Crystals of space group Im-3m: screening for a given Young's modulus

I looked for a crystal among 13 crystals of space group Im-3m with a Young's modulus of 153.20 GPa, give or take 10.00 GPa. Each candidate was calculated in turn with PBE in VASP. The volume per atom of each candidate is already known from earlier calculations, and I list it in the table below.

```
candidate  volume per atom (Å³)
Al4Co3Rh                  12.15
GeAs3                     20.25
Cs4I3Br                   49.01
Sc4AlRu3                  17.18
Sc4Al3Ru                  18.61
CsK3Br4                   35.84
Cs3KBr4                   40.43
Al3FeCo4                  11.55
MgSc3Ag4                  19.98
Al4RhRu3                  13.52
Al4RhIr3                  13.67
Li4MgHg3                  18.45
Al4Ni3Rh                  12.57
```

In earlier results for crystals of space group Im-3m, the Young's modulus is mostly lower when the volume per atom is larger. This trend guides the choice.

1. The first candidate is GeAs3, and its Young's modulus comes out as 126.72 GPa.
2. That is too low, so next is a crystal with a smaller volume per atom: Sc4AlRu3, with 17.18 Å³. It gives 148.17 GPa.

This is the crystal I was looking for, so the search ends here.